The task in this entry is to find, among 12 crystals that contain selenium, one whose band gap is 1.291 eV within 0.050 eV. Each candidate is calculated separately with PBEsol in GPAW 26.7.0. The structures used here had been relaxed beforehand with PBE, not with the method of the calculations themselves.

Known beforehand is the mean atomic mass of each candidate. It is listed here.

```
candidate   structure  mean atomic mass (u)
GeSn2Te2Se       P3m1                 107.4
HgPbSeS           R3m                 129.7
MgCdSeS          Pmm2                  61.9
Cd6TeSe2S3       P3m1                  88.0
Zn2Cd2SeS3         Pm                  66.3
ZnAl2Se4       spinel                  62.2
BaCu2Se2       I4/mmm                  84.5
Cd4Te3Se           Cm                 113.9
Pb3SeS2        I4/mmm                 127.4
Ge2PbSe3        P-3m1                  98.2
HgSbSe2          P3m1                 120.1
Cu2TeSe         P-6m2                  83.4
```

Among crystals that contain selenium, a higher mean atomic mass has mostly gone with a smaller band gap in earlier results. I let this guide which candidate to try. I start with HgSbSe2 and obtain 0.000 eV. That is too low, so I turn to a crystal with a lower mean atomic mass: MgCdSeS, whose mean atomic mass is 61.9 u. It gives 1.440 eV. On a straight line through the last two results the target lies at a mean atomic mass of about 67.9 u, so I go to Zn2Cd2SeS3, which comes nearest among the rest at 66.3 u. It yields 0.746 eV. The linear estimate through the last two points is a mean atomic mass of 62.8 u. The nearest candidate still open is ZnAl2Se4, with 62.2 u. The result is 1.294 eV. So this is the crystal the search was meant to find.